Which strain along [0001] under uniaxial stress brings the mean nearest-neighbour distance of TiTaMoC3 (P3m1) to 2.183 Å, within 0.001 Å, can be answered with r2SCAN calculations in VASP 6.6.1, and that is what was done here. The choice is restricted to -3, -2, -1 and 0 %, since those are the only settings at which runs can be made.

Starting at 0 %, the calculation yields 2.187 Å. At this point the result is too high. We know that stretching a crystal usually moves its atoms apart, so the search moves to -1 %, and that run gives 2.183 Å. This is close enough to the target of 2.183 Å, and the search ends after two runs.